Aim of this series: pick out, from 14 crystals with the cubic perovskite structure, a crystal with a volume per atom of 49.5 Å³ within 2.0 Å³, calculating one candidate at a time with r2SCAN in the unnamed plane-wave code. Before the runs, the mean atomic mass of all candidates was available, as follows.

```
candidate  mean atomic mass (u)
BeNiAg3                      78
BaTiO3                       47
SrTlBr3                     106
CaTiO3                       27
NaCaI3                       89
CsZnI3                      116
KBaI3                       111
HfCdO3                       68
NaCdCl3                      48
ZrAlPd3                      87
BaTlBr3                     116
TlPbF3                       94
NaSnCl3                      50
SrTlI3                      135
```

Previous results for crystals with the cubic perovskite structure had shown that the volume per atom was mostly larger where the mean atomic mass was higher. This was used to pick candidates.

Started with NaSnCl3, which gave 33.8 Å³.

To bring the value up toward the target, a higher mean atomic mass was tried: BeNiAg3, at 78 u, which gave 20.3 Å³.

The result for BeNiAg3 moved away from the target, against the rule of thumb, so the mean atomic mass was not all that counted. The search went on. Since the value was too low, the next candidate needed a higher mean atomic mass. SrTlI3, at 135 u, was run and gave 51.5 Å³.

That matched the target of 49.5 Å³ within the tolerance, and the search among crystals stopped here.